Searching crystals that contain bismuth for a chosen elastic constant C12

We have 15 crystals that contain bismuth and want one with an elastic constant C12 of 22.22 GPa, give or take 3.00 GPa. Each candidate gets its own PET-OMat-S calculation in UPET. The table below shows the volume per atom of every candidate, taken from earlier calculations.

```
candidate,structure,volume per atom (Å³)
BaSrIn4Bi4,P-3m1,38.63
La2BiSb,R-3m,36.03
LuFeBi2O6,R3,14.08
MnRhBiAs,P3m1,19.64
YPbBi2,P4/mmm,30.36
Ga2BiAs,P3m1,28.69
BiSe,rock salt,29.00
GaCu6Bi,P-6m2,14.46
TaSi2BiO8,I-4m2,11.82
Al5BiP4,I-4,22.77
LiCo4Bi2P,P4/mmm,19.71
SrHfBi2Sb4,P4/mmm,28.48
AlFeBi2O6,R-3,11.97
Li6CoBi2,P-62m,19.52
InCu2BiSb2,R3m,24.24
```

Earlier data on crystals that contain bismuth suggest that the volume per atom and the elastic constant C12 move apart: a larger volume per atom mostly comes with a lower elastic constant C12. The choice of candidates follows this.

Al5BiP4 goes first, with an elastic constant C12 of 41.01 GPa. That is too high, so we pick a crystal with a larger volume per atom: Ga2BiAs, with 28.69 Å³. It gives 34.21 GPa. Since the value lies above the target, we choose YPbBi2 for its larger volume per atom, 30.36 Å³. Its result is 33.24 GPa. To bring the value down, we try La2BiSb, with a volume per atom of 36.03 Å³, which is larger. It returns 26.26 GPa. Too high. We turn to BaSrIn4Bi4, whose volume per atom is larger at 38.63 Å³, and obtain 22.07 GPa. This is the crystal the search is after, found after five runs.